Calculations with r2SCAN, run in VASP, were set up to find the strain along [010] under uniaxial stress at which the mean nearest-neighbour distance of NbMo3 (Cmmm) reached 2.723 Å, give or take 0.001 Å. Only a fixed set of settings was available for the simulations: -2, -1, 0, +1 and +2 %.

The search began at +2 %, which gave 2.714 Å. Since the first run, at one end of the settings, had landed too low, the remaining candidates all lay on one side of it. The calculation at 0 % followed and returned 2.723 Å. This result fell within the tolerance, so no further runs were needed. In all, the search took two runs.